Searching among crystals that contain tantalum for a prescribed minimum direct gap

To identify, among 13 crystals that contain tantalum, a crystal with a minimum direct gap of 2.794 eV to within 0.100 eV, G0W0@PBEsol calculations in VASP 6.6.1 are carried out for one candidate after another. Structural relaxation had been carried out in advance with PBE. Each candidate's mean atomic mass is known from the outset and appears in the table that follows.

| candidate | structure | mean atomic mass (u) |
|---|---|---|
| YTaO4 | Cmmm | 56 |
| Na2TaNbO6 | R-3 | 42 |
| Li2TaNbO6 | P4mm | 38 |
| ScTaO4 | Cmmm | 48 |
| Na3TaSe4 | I-43m | 71 |
| Li2TaNbO6 | R3 | 38 |
| TaTl3Se4 | I-43m | 139 |
| Ba2ScTaO6 | P4/mmm | 60 |
| ScTaO4 | I-4m2 | 48 |
| K2TaNbO6 | P4mm | 45 |
| YTaO4 | I-4m2 | 56 |
| LiTaO3 | R-3 | 47 |
| Li2TaNbO6 | Amm2 | 38 |

The choice is guided by earlier results for crystals that contain tantalum, in which the minimum direct gap is mostly smaller where the mean atomic mass is higher.

We begin with K2TaNbO6, which gives 3.675 eV. To lower the result, a candidate with a higher mean atomic mass is needed, and Na3TaSe4 (71 u) is calculated next, giving 2.842 eV. This crystal therefore meets the requirement, and the search is complete.